Solving for strain along [1-100] under uniaxial stress: the minimum direct gap of Al4AsP3 (R3m)

Which strain along [1-100] under uniaxial stress yields a minimum direct gap of 2.23 eV (within 0.01 eV) for Al4AsP3 (R3m)? We answer with PBE calculations in VASP. The set of possible settings consists of -3, -2, -1 and 0 % and nothing in between.

We start at 0 % and obtain 2.25 eV.

The run at the extreme setting returns a value above the target. This leaves settings on one side only, and the next candidate there is −1 %. It yields 2.23 eV.

This matches the target 2.23 eV within the tolerance, so no further run is needed. The search uses two runs.